Among 10 platinum vacancies in crystals that contain silicon, which one has a defect formation energy of 2.636 eV, within 0.040 eV? I find out with MACE-MPA-0 calculations in MACE 0.3.16, one crystal at a time.

Before starting, I list the outward shift of the neighbours of the candidates, which earlier calculations have already provided.

| candidate | crystal structure | defect | mean outward shift of neighbours (Å) |
|---|---|---|---|
| Ti2NiPtSi2 | Pmn2_1 | Pt vacancy, cell of 23 atoms | -0.07 |
| CoNiPtSi3 | R3m | Pt vacancy, cell of 23 atoms | -0.05 |
| HfPtSi2 | Pmn2_1 | Pt vacancy, cell of 31 atoms | -0.05 |
| Pt2MoSi3 | Pmc2_1 | Pt vacancy (5-fold site), cell of 23 atoms | -0.12 |
| Pt2Si3 | P6_3/mmc | Pt vacancy, cell of 39 atoms | -0.11 |
| NiPtSi | I-4m2 | Pt vacancy, cell of 23 atoms | -0.08 |
| CoNiPtSi6 | P3m1 | Pt vacancy, cell of 35 atoms | -0.27 |
| NiPt3Si4 | I4mm | Pt vacancy (6-fold site), cell of 31 atoms | -0.07 |
| Pt4Si3Ge | Pm | Pt vacancy (site 1 of 4), cell of 31 atoms | -0.12 |
| Ni6Pt2Si3Ge | Pm | Pt vacancy (next to 7 Ni, 1 Pt and 5 Si), cell of 23 atoms | -0.06 |

In earlier results for platinum vacancies in crystals that contain silicon, the outward shift of the neighbours and the defect formation energy mostly move in opposite directions: a larger outward shift of the neighbours usually means a lower defect formation energy. I let this guide the search.

I start with the Pt vacancy in CoNiPtSi3. The calculation gives 1.786 eV.

I need a higher value, so I go to a crystal with a smaller outward shift of the neighbours. For the Pt vacancy in Pt2MoSi3, with -0.12 Å, I get 2.129 eV.

Since the value is too low, I move to the Pt vacancy in CoNiPtSi6, whose outward shift of the neighbours is smaller at -0.27 Å. The result is 2.607 eV.

That fits 2.636 eV within the tolerance, and the search ends after three runs.